Which of 14 crystals of space group P2/m has a Young's modulus of 47.15 GPa, to within 10.00 GPa? The Young's modulus is calculated for one candidate after another with PET-MAD-S 1.6 in UPET.

Each candidate's volume per atom, taken from earlier calculations, appears in the following table.

```
candidate  volume per atom (Å³)
TaMo5                    16.087
AlW7                     15.766
Cu3Au5Sn8                21.306
Pb6Te5Se                 34.221
La4H2N3F                 17.110
TiTaMo2                  16.373
WSiGe4O8                 13.170
Hf3Nb3CN5                11.370
Ta5Nb                    18.177
AlSbP2Br2                24.060
HfTiMo2N4                10.442
Ti2TaNbN4                10.089
ZrHfRu2N4                10.569
GeBiTe2                  30.746
```

For crystals of space group P2/m, earlier results indicate that Young's modulus mostly falls where volume per atom is larger. The search uses this to pick candidates. A first calculation on AlSbP2Br2 yields 60.30 GPa. Since the result is above the target, GeBiTe2 is chosen next for its larger volume per atom of 30.746 Å³. Its result is 46.00 GPa. With this result the crystal that was looked for has been found.